**Adjusting the biaxial strain in the (001) plane to obtain a chosen volume per atom for Zn2GaPN4 (I-4)**

The question addressed by these PBEsol+U calculations in VASP is at which biaxial strain in the (001) plane the volume per atom of Zn2GaPN4 (I-4) equals 10.15 Å³, within a tolerance of 0.01 Å³. Runs can be performed at 0, +1, +2 and +3 %, and at no settings in between.

The first run, at +2 %, gives 10.33 Å³. At this point the result is too high. It is known that stretching a crystal usually gives it more volume. This points the search toward 0 %, where the value is 10.15 Å³. This meets the target of 10.15 Å³ within the tolerance, so the search stops after two runs.